The pressure is sought at which Fe2CoNi (Cm) has a maximum atomic spin moment of 2.505 μB, to within 0.005 μB. The maximum atomic spin moment is calculated with LDA using SIESTA 5.4.2. Prior to these calculations, the structures were relaxed with PBE. Calculations are available only at the following settings: 0, 2.5, 5 and 10 GPa.

A first calculation at 0 GPa gives 2.536 μB.
The first run used the extreme setting at one end of the available range, and its value was already too high. Only settings on one side of it could therefore bring the value down, and the next run used 5 GPa, which gave 2.491 μB.
The linear estimate from the last two runs is about 3.4 GPa. The run is made at 2.5 GPa, the nearest available setting, and gives 2.514 μB.
Neither 2.5 GPa nor 5 GPa gives a result within the tolerance of the target value, although the target of 2.505 μB lies between their results and no setting lies between them. The best available result is 2.514 μB, at 2.5 GPa. By linear interpolation, the target would be reached near 3.5 GPa.